### Selecting among crystals of space group C2 that contain phosphorus by their shear moduli

I ask which of 11 crystals of space group C2 that contain phosphorus has a shear modulus of 104.39 GPa, within 3.00 GPa, and calculate the shear modulus one candidate at a time with PET-OMAD-S in UPET. The formation energy of each candidate is known from earlier calculations and is listed in the table below.

| candidate | formation energy (eV/atom) |
|---|---|
| Cd2As3P | -0.048 |
| Ta4As3P | -0.696 |
| Zn2Sn2SbP3 | -0.117 |
| Cd2Sn2As3P | -0.086 |
| Ta3NbP4 | -1.049 |
| Al4GaInAs2P4 | -0.435 |
| Nb3AsP2 | -0.975 |
| Cd2Sn2AsP3 | -0.087 |
| Al2Ga4As3P3 | -0.400 |
| Al3Ga6In2SbP12 | -0.302 |
| Ta3Nb3PN5 | -1.097 |

In earlier results for crystals of space group C2 that contain phosphorus, candidates with a higher formation energy mostly showed a lower shear modulus. I choose the next candidate accordingly.

The first candidate is Ta3Nb3PN5, for which I obtain 170.99 GPa. Since the value is too high, the next candidate should have a higher formation energy. I take Al4GaInAs2P4 (-0.435 eV/atom), which yields 37.78 GPa. Following a straight line through the last two results, the target should lie near a formation energy of -0.766 eV/atom. The closest remaining candidate, Ta4As3P at -0.696 eV/atom, gives 94.89 GPa. The result falls short of the target. I therefore choose Nb3AsP2, whose formation energy is lower at -0.975 eV/atom, and obtain 86.99 GPa. Contrary to the rule of thumb, Nb3AsP2 lies further from the target, which shows that the formation energy alone does not decide the outcome. Since the value is too low, the next candidate should have a lower formation energy. I take Ta3NbP4 (-1.049 eV/atom), which yields 105.19 GPa. This crystal is the one sought, as its value is close enough to 104.39 GPa to meet the tolerance.